Target: a mean nearest-neighbour distance of 3.527 Å ± 0.010 Å. Candidates: 8 crystals that contain arsenic. Method: r2SCAN, the unnamed code, one candidate per run.

Below is the known mean atomic mass of every candidate.

```
candidate,structure,mean atomic mass (u)
B5As2PN2,R3m,26.29
Al7As5P2,R3m,44.67
Al5GaAs3P3,P3m1,43.53
Ga3As2P,Imm2,65.00
ScAlIn4As2N4,P3m1,61.42
ScAsS2,C2/c,46.00
Al2InAs3,Imm2,65.59
Rb3As,P6_3/mmc,82.83
```

Among crystals that contain arsenic, earlier calculations indicate that a higher mean atomic mass usually goes with a larger mean nearest-neighbour distance, and the search is guided accordingly.

First to be calculated is Al5GaAs3P3, with 2.396 Å.

The result falls short of the target. The next candidate therefore has a higher mean atomic mass: Al2InAs3 (65.59 u), which gives 2.481 Å.

Too low. Moving to a higher mean atomic mass, the search takes Rb3As, whose mean atomic mass is 82.83 u, and obtains 3.533 Å.

This crystal is therefore the one sought, and no further candidates are examined.